Suppose we need a density of 3.2 g/cm³, within 0.3 g/cm³, and have 11 crystals that contain carbon to choose from. Using PBEsol in VASP, we calculate the density of one candidate after another. We already have the mean atomic mass for all of them, as listed below.

| candidate | structure | mean atomic mass (u) |
|---|---|---|
| AlGaC | half-Heusler | 36.2 |
| Ta2NbV3C6 | P-6 | 56.6 |
| TiNb3WC5 | R3m | 57.0 |
| Ta4MoC5 | C2/m | 88.0 |
| Si4GeC5 | Imm2 | 24.5 |
| VWC2 | Pmm2 | 64.7 |
| GePbC | P3m1 | 97.3 |
| Ge2Sn3C3 | R3m | 67.2 |
| NbCrSiC | Pmm2 | 46.2 |
| SiCO4 | I4_1md | 17.3 |
| V2GaC | R-3m | 45.9 |

In earlier results for crystals that contain carbon, the density mostly rises with the mean atomic mass, so a higher mean atomic mass points to a higher density. This guides our choice.

First comes GePbC: 8.3 g/cm³.

The result is above the target, so we move to a lower mean atomic mass. The crystal TiNb3WC5, at 57.0 u, gives 8.9 g/cm³.

Against the rule of thumb, TiNb3WC5 took us away from the target. The mean atomic mass alone does not decide the result, so the search goes on. To come down, we choose SiCO4, whose mean atomic mass is lower, at 17.3 u. Its result is 3.0 g/cm³.

This is the crystal we were looking for.